Fe2NiPt (Pmmm): finding the biaxial strain in the (010) plane that gives the wanted in-plane stress

The in-plane stress of Fe2NiPt (Pmmm) should come to 2.3 GPa (tolerance 0.3 GPa). The biaxial strain in the (010) plane is varied, and each setting is calculated with MACE-MPA-0 in MACE 0.3.16. Runs can be done only at -1.6, -0.8, +0.8 and +1.6 %.

First run at −0.8 %: −1.7 GPa. More stretching needs more tensile stress. With the value too low, that points to +0.8 % as the next setting. Result: 1.6 GPa.

Moving further in the same direction, to +1.6 %, gives 3.1 GPa. Between +0.8 % and +1.6 % the result passes 2.3 GPa, yet both miss the tolerance. There is no setting in between. Best available: +0.8 %, giving 1.6 GPa. By a straight line between the two, the target would be reached at roughly +1.17 %.